The task: among 11 films that contain oxygen, find one with an electron affinity of 2.48 eV, give or take 0.10 eV. Each candidate is calculated separately with PBE0@PBE, using GPAW 26.7.0. Before these calculations, the crystal structures had been relaxed with LDA. Here is the band gap of each candidate, taken from earlier calculations.

```
candidate       crystal structure                    film  band gap (eV)
GeO2(101)                       –   7 Å, O at the surface           3.55
Ta2O5(010)                   Cmmm                   6.5 Å           4.49
Mg3ZnO4(11-20)               P3m1                   6.4 Å           4.93
Ge3S2O4(101)                    –   7 Å, S at the surface           2.63
SnSiO4(010)                  Cmmm                  12.7 Å           4.27
YTaO4(010)                   P2/c                  16.1 Å           6.90
HfGeO4(100)                  Cmmm                   6.5 Å           4.34
Bi2SeO2(101)               I4/mmm                  11.0 Å           2.81
CO2(100)                 P4_12_12                   9.9 Å           7.28
InHO2(100)                 Pmn2_1                   9.8 Å           4.29
SiO2(110)                       –  12 Å, O at the surface           6.59
```

For films that contain oxygen, earlier results show the band gap and the electron affinity mostly moving in opposite directions, so a larger band gap suggests a smaller electron affinity. That guides our choice.

Our first calculation is for HfGeO4(100), and it gives an electron affinity of 5.40 eV.

Too high a result points to a larger band gap, and CO2(100), at 7.28 eV, is calculated next, yielding 2.53 eV.

That matches the target of 2.48 eV, so the search ends with this crystal.